**Locating the biaxial strain in the (001) plane at which Ge (diamond) attains a target volume per atom**

The target is a volume per atom of 23.86 Å³ ± 0.06 Å³ for Ge (diamond). The biaxial strain in the (001) plane is varied and each setting is evaluated with PBE in VASP 6.6.1. Calculations are available only at the following settings: -3.6, -2.4, -1.2 and 0 %.

An initial run at -2.4 % gives 23.12 Å³. The result so far is too low. Given that stretching a crystal usually gives it more volume, 0 % is chosen next and yields 23.87 Å³. The target of 23.86 Å³ is thus reached within tolerance after two runs. By interpolation, the setting for a value of exactly 23.86 Å³ is approximately -0.03 %.